The question is at which pressure the lattice parameter a of ZnSiN2 (P-6m2) reaches 3.126 Å, within 0.001 Å, and PBE+D3(BJ) calculations in VASP are used to find it. We can run the calculation at 0, 1.5, 3 and 6 GPa and at no other setting.

The first run, at 0 GPa, gives 3.140 Å. The value so far is too high, and since pressure usually shortens the lattice parameters, the next setting to try is 3 GPa, which gives 3.126 Å. That is within the tolerance of the target, so the search stops here.